Which of 12 crystals that contain gallium has a band gap of 1.186 eV within 0.200 eV? Band gap is calculated one candidate at a time with PBE in VASP 6.6.1. Geometries come from a relaxation with PBEsol.

Mean atomic mass, already known, for each candidate:

| candidate | structure | mean atomic mass (u) |
|---|---|---|
| AlGaAsP | Pm | 50.65 |
| CsGaRe2O6 | P4/mmm | 67.10 |
| LiGaS2 | Pca2_1 | 35.20 |
| Sc2AlGaO6 | R3 | 28.26 |
| Sr2Al2GaGe | Pmm2 | 61.93 |
| ZrTaNbGa9 | Cm | 82.72 |
| Y2Sc4GaInN8 | Fmm2 | 40.89 |
| Zn5Ga3 | R-3m | 67.01 |
| GaAgTe2 | I-42d | 108.20 |
| ScAl4GaIn2O12 | P1 | 32.21 |
| Sc2GaInO6 | R3 | 37.04 |
| Li3Ga2 | R-3m | 32.05 |

For crystals that contain gallium, earlier results link a higher mean atomic mass mostly to a smaller band gap. The choice of candidates follows this.

For ScAl4GaIn2O12, the first candidate, band gap is 3.227 eV. The result is too high, which points to a higher mean atomic mass. The next candidate is therefore Sr2Al2GaGe, with a mean atomic mass of 61.93 u, and it gives 0.000 eV. The last two results, joined linearly, point to a mean atomic mass of about 51.01 u. Of those left, AlGaAsP is closest (50.65 u). Result 1.174 eV. Close enough to 1.186 eV, so this is the crystal sought.